Target: ionisation energy of 5.72 eV, tolerance 0.07 eV, among 12 films that contain magnesium. Ionisation energy is computed per candidate, using LAK in VASP 6.6.1. These calculations start from structures relaxed with PBEsol.

Band gap of the candidates, from earlier calculations:

```
candidate           crystal structure                    film  band gap (eV)
Mg2ZnCdS4(11-20)                 R-3m                   9.2 Å            1.4
NaMgAs(101)                    P4/nmm                  11.2 Å            0.9
MgSnN2(11-20)                    P3m1                   5.1 Å            0.6
MgPbO2(100)                    P4/nmm                   6.0 Å            1.9
CaMgTe2(11-20)                   P3m1                   7.1 Å            2.9
MgO(10-10)                   wurtzite                  11.4 Å            3.4
MgCd4Te2Se3(11-20)                R3m                   6.6 Å            2.1
MgCdSeS(11-20)                    R3m                   8.3 Å            2.9
MgWO4(001)                       P2/c                   4.9 Å            5.0
Mg3P2(11-20)                    P-3m1                   6.2 Å            1.3
Mg3ZnSnO5(100)                      –  9 Å, Sn at the surface            1.1
Mg2AsCl(11-20)                    R3m                  10.9 Å            1.4
```

The choice follows a trend seen before in films that contain magnesium. A larger band gap there mostly means a higher ionisation energy.

1. Starting with MgPbO2(100), the ionisation energy comes out as 4.79 eV.
2. The result is below target, so CaMgTe2(11-20), with a larger band gap of 2.9 eV, is next. It gives 5.49 eV.
3. From a linear estimate, the target lies at a band gap of about 3.2 eV. MgO(10-10) has 3.4 eV and yields 5.74 eV.

MgO(10-10) meets the target with 5.74 eV, after three runs.